This section reports on a search among 13 crystals with the rock-salt structure for one with a density of 1.8 g/cm³, with a tolerance of 0.2 g/cm³. Each candidate is calculated in turn with PBE in VASP 6.6.1.

Each candidate's mean atomic mass, known beforehand, is given in the following table.

| candidate | mean atomic mass (u) |
|---|---|
| SbSe | 100.37 |
| CuMo | 79.75 |
| GaP | 50.35 |
| BeS | 20.54 |
| LaSb | 130.34 |
| MgH | 12.66 |
| HoSe | 121.95 |
| FeO | 35.92 |
| AgBi | 158.43 |
| ZrN | 52.62 |
| NbCu | 78.23 |
| AgCl | 71.66 |
| SrNb | 90.26 |

For crystals with the rock-salt structure, a higher mean atomic mass has mostly been accompanied by a higher density in earlier results. This relation is used to direct the search.

The search started from BeS, for which the calculated density is 2.8 g/cm³. Since the value exceeds the target, the next candidate was chosen with a lower mean atomic mass. This is MgH, at 12.66 u, and the result was 1.8 g/cm³. This crystal meets the requirement, and the search is accordingly closed.